The question addressed here is which of 12 crystals of four elements reaches a formation energy of 0.37 eV/atom, with a tolerance of 0.08 eV/atom. It is answered by calculating the formation energy with PBE in VASP, candidate by candidate. Earlier calculations provide the mean nearest-neighbour distance for every candidate, as given in the following table.

| candidate | mean nearest-neighbour distance (Å) |
|---|---|
| ScInSi2O7 (C2) | 1.7292 |
| TiTa4NbC4 (C2/m) | 2.1722 |
| Sc2GeSe2S2 (Imm2) | 2.5758 |
| Y4MgScRh2 (R-3m) | 3.0498 |
| Hf2VCN2 (P3m1) | 2.1814 |
| Zn3Cd3Te4Se2 (P3m1) | 2.6515 |
| Sr7CaSn8O24 (Pm-3m) | 2.2216 |
| Au6Pt6W3Mo (I4mm) | 2.7883 |
| Cs2AuPtF6 (Fm-3m) | 2.3507 |
| WMoSiN (Pmm2) | 2.2768 |
| Li2MnFeO4 (P2) | 2.0015 |
| NaAgHI (P4mm) | 2.4957 |

The search is guided by earlier results for crystals of four elements: in these, a larger mean nearest-neighbour distance is mostly accompanied by a higher formation energy.

1. Calculated first, Hf2VCN2 gives a formation energy of -1.29 eV/atom.
2. Too low. The search turns to Au6Pt6W3Mo, whose mean nearest-neighbour distance of 2.7883 Å is larger, and finds 0.33 eV/atom.

This lies within the tolerance around the target of 0.37 eV/atom, so this crystal is the one sought. The search required two runs.